# Which of the crystals that contain aluminium has the wanted minimum direct gap

Which of 9 crystals that contain aluminium has a minimum direct gap of 2.28 eV, within 0.07 eV? The minimum direct gap is calculated for one candidate at a time with LDA in Elk. A separate relaxation with PBEsol supplied the crystal structures. The candidates and their known mean atomic masses appear in the table.

```
candidate,mean atomic mass (u)
SrZrAl2O6 (P4/mmm),32.88
GaAlP2 (R3m),39.66
GaAlP2 (P-4m2),39.66
ScAlN2 (Pmc2_1),24.99
Al2GaN3 (Immm),27.62
AlGaBN3 (P3m1),24.92
AlBN2 (P3m1),16.45
AlInAs2 (R3m),72.91
Al3As2P (I-4m2),43.63
```

Among crystals that contain aluminium, a higher mean atomic mass has in earlier results mostly gone together with a smaller minimum direct gap. The search draws on this tendency.

A first calculation for GaAlP2 (P-4m2) gives a minimum direct gap of 1.54 eV. The value lies below the target. A lower mean atomic mass is called for, and SrZrAl2O6, at 32.88 u, gives 2.31 eV. The result falls within the tolerance around the target. This crystal is therefore the one looked for, found after two runs.